Which of 13 crystals that contain tungsten has a Young's modulus of 82 GPa, to within 5 GPa? We calculate the Young's modulus for one candidate at a time, using PET-OMat-S+D3(BJ) in UPET 0.3.1. The table below lists the mean nearest-neighbour distance of each candidate, taken from earlier calculations.

| candidate | structure | mean nearest-neighbour distance (Å) |
|---|---|---|
| W2MoTe3Se3 | Cm | 2.5986 |
| WMoTe2Se2 | Pmn2_1 | 2.6111 |
| W5Se4S6 | Cm | 2.4381 |
| Li2WSnO6 | R3 | 1.9509 |
| WMoSi4 | P2 | 2.5379 |
| WMoSe2S2 | Pm | 2.4434 |
| W3MoTe2Se4S2 | Pm | 2.5033 |
| W2Mo2SeS7 | Cm | 2.4121 |
| W2Mo2Te3S5 | Cm | 2.4776 |
| W2TeS3 | Pmc2_1 | 2.4587 |
| W2Te3Se | P-6m2 | 2.6780 |
| WMoSe3S | Pmn2_1 | 2.4678 |
| W3MoTe2Se3S3 | Pm | 2.4914 |

Among crystals that contain tungsten, a larger mean nearest-neighbour distance has mostly gone with a lower Young's modulus in earlier results, and this helps us decide what to try next. First, W5Se4S6: the calculation gives 93 GPa. Too high. Following the rule of thumb, we move to a larger mean nearest-neighbour distance and try W2TeS3 (2.4587 Å), which gives 95 GPa. With W2TeS3, we have moved away from the target despite the rule of thumb. The mean nearest-neighbour distance alone does not decide the result, and we carry on searching. Since the value is too high, we look for a larger mean nearest-neighbour distance. W3MoTe2Se3S3 has 2.4914 Å, and its result is 81 GPa. This is close enough, so this crystal is our answer after three runs.